Setting the pressure to hit a target lattice parameter c for YAlN2 (P3m1)

I looked for the pressure at which YAlN2 (P3m1) has a lattice parameter c of 5.4077 Å, within 0.0030 Å. The runs used PBEsol in VASP. We can only run it at 0, 1.5, 3 and 6 GPa.

I started at 0 GPa. That gave 5.4358 Å. So far the value is too high. Since pressure usually shortens the lattice parameters, the next setting should be 3 GPa. It gives 5.4067 Å. This lies within the tolerance of the target. The search took two runs.